Which of the crystals that contain lithium has the wanted density?

Among 12 crystals that contain lithium, we look for one with a density of 2.829 g/cm³, within 0.200 g/cm³. The density is calculated with optB88-vdW using SIESTA, for one candidate after another. Each candidate's mean atomic mass is known in advance. The values are as follows.

| candidate | mean atomic mass (u) |
|---|---|
| LiBiO3 (R-3) | 52.78 |
| Li2O (antifluorite) | 9.96 |
| LiTaNbAgO6 (C2) | 48.47 |
| LiInNCl (R3m) | 42.80 |
| LiMgSb (P4/nmm) | 51.00 |
| LiI (wurtzite) | 66.92 |
| Li3AgCl4 (Pm-3m) | 33.81 |
| Li2Au3H6 (C2/m) | 55.53 |
| Li2AgI3 (Cmc2_1) | 83.74 |
| Li2GaRh (F-43m) | 46.63 |
| LiAl2Pd (Heusler) | 41.83 |
| Li2BeSiO4 (Pc) | 14.37 |

Since earlier results for crystals that contain lithium show that a higher mean atomic mass mostly goes with a higher density, we can use the mean atomic mass to guide the choice.

1. The first candidate is LiI, with a density of 3.315 g/cm³.
2. This is above the target. A lower mean atomic mass should help. Li2Au3H6 has a mean atomic mass of 55.53 u, and its result is 7.553 g/cm³.
3. The result for Li2Au3H6 moved away from the target, against the rule of thumb. So the mean atomic mass is not all that counts. The search continues. With the value too high, the next candidate is Li2O, with a lower mean atomic mass (9.96 u). It yields 1.942 g/cm³.
4. A straight line through the last two results puts the target at a mean atomic mass of about 17.16 u. Of the remaining candidates, Li2BeSiO4 comes nearest, with 14.37 u, and gives 2.641 g/cm³.

That is close enough to 2.829 g/cm³, and the search ends with this crystal.